The search covers 9 crystals of space group Cm that contain arsenic. Goal: an estimated Vickers hardness of 4.48 GPa, within 0.07 GPa. Each candidate is run separately with PET-MAD-S 1.6 in UPET 0.3.1.

Below, the bulk modulus of each candidate, taken from earlier calculations.

| candidate | bulk modulus (GPa) |
|---|---|
| Al5Ga3Sb4As4 | 58.23 |
| In6Sb5As | 45.10 |
| Ga6Sb5As | 51.06 |
| Ga5In2As7 | 59.65 |
| AlIn2AsN2 | 109.97 |
| Al6Sb5As | 53.00 |
| Al6GaSbAs6 | 64.11 |
| Al4Sb2AsP | 60.57 |
| Al5InAs3P3 | 70.50 |

The choice rests on earlier results for crystals of space group Cm that contain arsenic. There, the estimated Vickers hardness is mostly higher where the bulk modulus is higher.

The first candidate is Al4Sb2AsP. Its estimated Vickers hardness comes out as 5.27 GPa. Too high. A crystal with a lower bulk modulus comes next: In6Sb5As, at 45.10 GPa. It gives 3.19 GPa. Linear estimate from the last two results: a bulk modulus near 54.69 GPa. Of the remaining candidates, Al6Sb5As, at 53.00 GPa, comes nearest. Result: 4.36 GPa. To bring the value up, the next candidate has a higher bulk modulus: Al5Ga3Sb4As4 (58.23 GPa). It returns 4.82 GPa. No match was found. Given the rule that guided the search and the values found so far, the bulk modulus of the wanted crystal should fall between 53.00 GPa and 58.23 GPa. Every untried candidate lies outside that range. The nearest value came from Al6Sb5As, at 4.36 GPa.